We look for the pressure at which Se2C (P4_2/mnm) has a minimum direct gap of 2.4 eV, within 0.1 eV. The runs use HSE06+D3 in VASP. Admissible settings: 0, 1, 2 and 3 GPa. No intermediate values can be computed.

The search begins at 1 GPa, where the value is 2.8 eV.

Too high. To find the direction, a second run follows at 2 GPa, with the result 2.6 eV.

From the last two runs, a straight line puts the target near 3.0 GPa. Taking the closest setting, 3 GPa, gives 2.4 eV.

This meets the target: at 3 GPa, the value is 2.4 eV. The search took three runs.

The following table gives all runs in chronological order.

| pressure (GPa) | minimum direct gap (eV) |
|---|---|
| 1 | 2.8 |
| 2 | 2.6 |
| 3 | 2.4 |